This memo covers a search through 9 crystals of space group P3m1 for a maximum atomic spin moment of 2.76 μB, with a tolerance of 0.06 μB. I run WC calculations in GPAW on one candidate at a time. I did not relax the structures in this step. They had been relaxed with PBEsol beforehand. From earlier calculations I already have the density of states near the Fermi level of every candidate. They are listed here.

```
candidate	DOS within 0.2 eV of the Fermi level (states/eV per atom)
VMnBiAs	0.63
Co3Rh3Ru2	1.25
VMnSbAs	0.76
Co2Ni2SiGe	0.77
AlCoNi	1.07
Fe2Co5Pt3	1.15
VMnPbAs	0.75
VMnAsP	0.71
InCoNi2Bi	1.30
```

Earlier results for crystals of space group P3m1 show that those with a higher density of states near the Fermi level mostly have a smaller maximum atomic spin moment. This relation guides the choice among the candidates.

First run: AlCoNi, giving 1.07 μB. The value lies below the target, which points to a lower density of states near the Fermi level. The next candidate is VMnBiAs, with 0.63 states/eV per atom, and it yields 2.79 μB. The result meets the target value 2.76 μB, so this is the crystal I was looking for.